**Locating a target mean nearest-neighbour distance for SiGe (Pmma) by scanning the biaxial strain in the (100) plane**

Using CP2K at the LDA level, we search for the biaxial strain in the (100) plane that brings the mean nearest-neighbour distance of SiGe (Pmma) to 2.3487 Å within 0.0020 Å. We considered exclusively the values -3, -2, -1 and 0 %.

At 0 %, the initial calculation yields 2.3594 Å. The value so far is too high. Since stretching a crystal usually moves its atoms apart, the next run uses −1 % and gives 2.3478 Å.

Since this matches the target of 2.3487 Å within the tolerance, no further runs are needed. Between the runs, interpolation puts exactly 2.3487 Å at approximately −0.92 %.